This search covers 12 crystals of three elements. We seek a Fermi velocity of 5.10 ×10⁵ m/s within 0.30 ×10⁵ m/s. Each candidate is calculated in turn with vdW-DF in SIESTA. The crystal structures were relaxed with PBEsol beforehand. Below, each candidate appears with its known mean atomic mass.

```
candidate  structure  mean atomic mass (u)
ZnCdPt2       P4/mmm                 142.0
TaSiC2           R3m                  58.3
WMoC            P3m1                  97.3
NbSiC2           R3m                  36.3
Ti2ZnPt       P4/mmm                  89.0
LaZnPt2       P4/mmm                 148.6
ZnAgPt2       P4/mmm                 140.9
Fe2PdPt         Pmmm                 103.3
Ti2ZnPd       P4/mmm                  66.9
ZnTlPt2       P4/mmm                 165.0
Ti2ZnAg       P4/mmm                  67.2
WSiGe           I4mm                  94.9
```

This trend holds for crystals of three elements in earlier results: a higher mean atomic mass mostly means a higher Fermi velocity. It guides the next choice. First, Ti2ZnAg: the Fermi velocity is 3.17 ×10⁵ m/s. Since the value is too low, we try WMoC. Its mean atomic mass of 97.3 u is higher. The result is 6.54 ×10⁵ m/s. The last two results suggest, by a linear estimate, a mean atomic mass of about 84.4 u. Ti2ZnPt is closest among those left, at 89.0 u. It yields 2.86 ×10⁵ m/s. By a straight line through the last two points, the target lies near a mean atomic mass of 94.1 u. We take WSiGe, with 94.9 u, and obtain 4.96 ×10⁵ m/s. The result is close enough to 5.10 ×10⁵ m/s, so this is the crystal looked for.